Using LDA in SIESTA, we went through 9 crystals that contain chlorine one candidate at a time, looking for one with a minimum direct gap of 1.177 eV, within 0.100 eV.

Earlier calculations give the formation energy for every candidate, as summarised in the following table.

| candidate | structure | formation energy (eV/atom) |
|---|---|---|
| LiYNCl | R3m | -2.079 |
| Li3Ag3BrCl5 | P3m1 | -1.346 |
| MgCl2 | CdI2 type | -2.159 |
| CuAgCl2 | P3m1 | -0.507 |
| LiInNCl | R3m | -1.062 |
| Hf2BrN2Cl | R3m | -2.351 |
| Zr2BrN2Cl | R3m | -2.293 |
| Ca3Ga2Cl2O5 | I4/mmm | -2.802 |
| TiZnCl6 | R-3 | -1.613 |

Among crystals that contain chlorine, a higher formation energy has mostly gone together with a smaller minimum direct gap in earlier results. This trend guides which candidate we try next. Calculating Li3Ag3BrCl5 first, we find a minimum direct gap of 1.524 eV. Being above the target, this calls for a candidate with a higher formation energy. LiInNCl, at -1.062 eV/atom, gives 1.313 eV. The result exceeds the target, which points to a higher formation energy. We therefore take CuAgCl2 (-0.507 eV/atom) and obtain 0.606 eV. Our results, together with the rule that guided the search, narrow the formation energy of the wanted crystal to a window from -1.062 eV/atom to -0.507 eV/atom. No untried candidate lies in that window, so the search ends here after three runs. The closest result was 1.313 eV for LiInNCl.